The target is a change in volume per atom of -0.271 %, with a tolerance of 0.060 %. There are 8 gold-doped crystals to choose from. We calculate them one at a time, with r2SCAN+rVV10 in VASP. We already know the distance to the site's neighbours for every candidate from earlier calculations. Here they are.

| candidate | crystal structure | defect | mean distance to neighbours (Å) |
|---|---|---|---|
| ZrSe2 | CdI2 type | Au-doped, cell of 27 atoms | 2.667 |
| PdSe | NiAs type | Au-doped, cell of 36 atoms | 2.750 |
| PtTe | R-3m | Au-doped, cell of 28 atoms | 2.726 |
| MgNi | CsCl type | Au-doped, cell of 32 atoms | 2.678 |
| HfS2 | CdI2 type | Au-doped, cell of 27 atoms | 2.533 |
| GeSb2Te3S | R3m | Au-doped, cell of 28 atoms | 2.626 |
| Ge2Sb2Te5 | P-3m1 | Au-doped, cell of 36 atoms | 2.659 |
| Ti2Al2RhRu3 | P4/mmm | Au-doped, cell of 32 atoms | 2.874 |

Earlier work on gold-doped crystals gives us a hint. If the distance to the site's neighbours is larger, the change in volume per atom is mostly larger as well. We follow this hint when choosing.

Let us begin with Au-doped PdSe. Its change in volume per atom is 0.830 %.

This result is too high. So we pick a crystal with a smaller distance to the site's neighbours. We choose Au-doped GeSb2Te3S, whose distance to the site's neighbours is 2.626 Å. It gives -0.109 %.

The result is above what we want. We turn to Au-doped HfS2, which has a smaller distance to the site's neighbours of 2.533 Å. Its calculation gives -0.299 %.

Here we have found the crystal we were looking for. No more candidates need checking.